For Si3C5 (P-43m), I searched for the biaxial strain in the (001) plane that gives a minimum direct gap of 1.341 eV, within 0.010 eV. The runs used PBE in VASP. Any run would have to use one of -2.25, -1.5, -0.75 and 0 %.

The first run, at 0 %, gives 1.418 eV.

My first run sat at the very end of the available settings. Its value came out too high. So the search can only move in one direction. I ran -0.75 % next. The result is 1.335 eV.

That result meets the target within the tolerance. No further runs are needed.

An interpolation between the runs places exactly 1.341 eV near -0.696 %.